We run the unnamed code with r2SCAN at several values of the share of As replaced by Sb until the mean nearest-neighbour distance of AlInAsP (Pmm2) lies within 0.003 Å of 2.532 Å. The setup permits runs at 0, 33.3, 66.7 and 100 %. No intermediate or further settings enter the calculation.

The first run, at 0 %, gives 2.463 Å.

With the first setting at the edge of the range and its value too low, the search has only one direction to go. It proceeds to 33.3 %, which gives 2.484 Å.

The value moves toward the target but falls short, so we go further, to 100 %, and obtain 2.532 Å.

The value falls within the tolerance. We stop the search.